We have 8 crystals of space group R3m. We want one with a formation energy of -0.40 eV/atom, give or take 0.01 eV/atom. Each candidate is calculated in turn, using revPBE+D3 in SIESTA 5.4.2. Before we start, here is the volume per atom of each candidate, taken from earlier calculations.

```
candidate    volume per atom (Å³)
CdHgS2                     25.488
HgCdTe2                    35.539
BiSbTe2S                   31.098
BiSb3S6                    24.963
BiSb3Te6                   33.588
BiSb3Se6                   28.158
Bi2Sb2Se3S3                26.554
HgCdSe2                    29.349
```

For crystals of space group R3m, past results show a trend. When the volume per atom is larger, the formation energy is mostly higher as well. We let this guide the search. Our first calculation is for BiSb3Te6. It gives -0.17 eV/atom. Since the value exceeds the target, the next candidate should have a smaller volume per atom. This is Bi2Sb2Se3S3, at 26.554 Å³, which yields -0.39 eV/atom. This crystal is the one we were looking for.